Goal: an in-plane stress of 13.3 GPa (tolerance 3.0 GPa) for BN (P-6m2), by adjusting the biaxial strain in the (0001) plane. Method: rev-vdW-DF2 in Quantum ESPRESSO. In this setup, runs are possible only at -3, -1.5, +1.5 and +3 %.

The first run, at +3 %, gave 28.0 GPa.

At this point the result is too high. I know that more stretching needs more tensile stress, so the next setting to try is −1.5 %. It gave −17.4 GPa.

A straight line through the last two runs reaches the target at about +1.5 %. The nearest available setting is +1.5 %, which gave 15.0 GPa.

The result lies within the tolerance of the target, so no further runs are needed.